# Search for the biaxial strain in the (001) plane at which La2In8Ir (P4/mmm) reaches a target volume per atom

The volume per atom of La2In8Ir (P4/mmm) is to reach 26.296 Å³, within 0.020 Å³, by choice of the biaxial strain in the (001) plane. Runs use CHGNet 0.3.0 in the chgnet package. Runs are possible only at the following settings: 0, +1.2, +2.4 and +3.6 %.

At 0 % the result is 25.839 Å³. The current value is too low. It is known that stretching a crystal usually gives it more volume. The next setting is therefore +2.4 %, giving 26.100 Å³.

By a straight line through the last two runs, the target lies near +4.2 %. At +3.6 %, the nearest available setting, the result is 26.291 Å³. That is close enough to the target, so the search stops here.